Target: a density of 6.04 g/cm³ for GeNi2O4 (spinel), within 0.01 g/cm³. The biaxial strain in the (001) plane is varied, and each run is calculated with PBEsol in VASP. Only the settings -0.75, 0, +0.75 and +1.5 % are accessible to the calculations.

Starting at -0.75 %, the result is 6.17 g/cm³. The value so far is too high. Since stretching a crystal usually lowers its density, the next setting is 0 %, which gives 6.12 g/cm³.

A straight line through the last two runs reaches the target at about +1.20 %. The nearest available setting, +1.5 %, gives 6.04 g/cm³. This satisfies the target within tolerance, and the search ends.

The table lists every run above in the order carried out.

```
strain (%),density (g/cm³)
-0.75,6.17
0,6.12
1.5,6.04
```